The biaxial strain in the (001) plane at which ZrHfN2 (P4/mmm) reaches a target maximum zone-centre phonon frequency without LO shift

For ZrHfN2 (P4/mmm), we search for the biaxial strain in the (001) plane that gives a maximum zone-centre phonon frequency without LO shift of 527.01 cm⁻¹ within 0.50 cm⁻¹. The calculations use PBEsol in VASP 6.6.1. Only the settings 0, +1, +2 and +3 % are open to calculation.

The search begins at 0 %, where the result is 525.85 cm⁻¹.

A first result below the target at the outermost setting leaves only one direction open. The search therefore turns to +1 % and finds 527.22 cm⁻¹.

With this value inside the tolerance, no further run is needed.

For exactly 527.01 cm⁻¹, interpolation between the runs suggests about +0.85 %.